Here is how I found the biaxial strain in the (001) plane at which TiO2 (P4_2/mnm) has a maximum zone-centre phonon frequency without LO shift of 783 cm⁻¹, to within 3 cm⁻¹. All runs were done with PBE in VASP. Runs are possible only at -1.5, -0.75, 0, +0.75 and +1.5 %, so that is the set of settings to choose from.

I started at 0 % and got 769 cm⁻¹.

The value was too low. A single run says nothing about the direction, so the second run went to +1.5 %, where the result was 744 cm⁻¹.

On a straight line through the previous two points the target falls at about -0.84 %. Taking the nearest setting, -0.75 %, gave 783 cm⁻¹.

Since this lies within the tolerance, the search was complete after three runs.